# Strain along [111] under uniaxial stress required for a target density in AlRu (CsCl type)

For AlRu (CsCl type), the strain along [111] under uniaxial stress giving a density of 7.895 g/cm³, within 0.006 g/cm³, was sought. The runs used PBE in VASP 6.6.1. Runs were available for -1, 0, +1 and +2 %, and only for these.

The run at 0 % came first and yielded 7.853 g/cm³. -1 % was run next and gave 7.893 g/cm³. It lay on the side indicated by physics, since stretching a crystal usually lowers its density and the value so far had been too low. With this the target of 7.895 g/cm³ was met within the tolerance, and the search stopped.